# Pressure and the lattice parameter a of Bi2TeO6 (Cmce)

PET-OMat-S calculations in UPET locate the pressure that gives Bi2TeO6 (Cmce) a lattice parameter a of 5.3412 Å, within 0.0050 Å. The available runs cover 0, 3, 6 and 9 GPa and no settings in between.

The first run, at 0 GPa, gives 5.4514 Å.
The current result is too high, and pressure usually shortens the lattice parameters. The search therefore tries 6 GPa next and obtains 5.3730 Å.
The straight line through the two latest runs hits the target at about 8.4 GPa. We take 9 GPa, the nearest setting, and obtain 5.3427 Å.
That result meets the tolerance, and the search ends after three runs.